This entry tracks a search over biaxial strain in the (110) plane for NaInO (P4/mmm). The target is a density of 5.13 g/cm³ within 0.01 g/cm³, and each run uses PBEsol in VASP 6.6.1. Runs can be done at 0, +0.75, +1.5 and +2.25 % only.

A first run is made at +2.25 % and gives 4.97 g/cm³. With the value too low and the fact that stretching a crystal usually lowers its density, +1.5 % is the next setting to run. It yields 5.02 g/cm³.

Fitting a straight line to the last pair of runs points to about -0.15 %. At 0 %, the nearest setting on offer, the result is 5.13 g/cm³. This meets the tolerance. Search finished.